Finding the biaxial strain in the (001) plane that gives Mg3ZnO4 (P4/mmm) the wanted density

To find the biaxial strain in the (001) plane that gives Mg3ZnO4 (P4/mmm) a density of 4.489 g/cm³ (within 0.009 g/cm³), I ran LAMMPS 22 Jul 2025 with rigid-ion Morse at several settings. The calculations can only be done at -2.4, -1.6, -0.8 and 0 %, so those are the values to pick from.

I started at -2.4 %. That gave 4.597 g/cm³. So far the value is too high. Since stretching a crystal usually lowers its density, the next setting should be -0.8 %. It gives 4.508 g/cm³. That went the right way, but not far enough. Next was 0 %, further on. It gave 4.462 g/cm³. The search ends without a match. The target of 4.489 g/cm³ lies between the results for -0.8 % and 0 %, which are neighbouring settings. Both miss the tolerance. -0.8 % comes closest, with 4.508 g/cm³. A line between the two points gives about -0.47 %.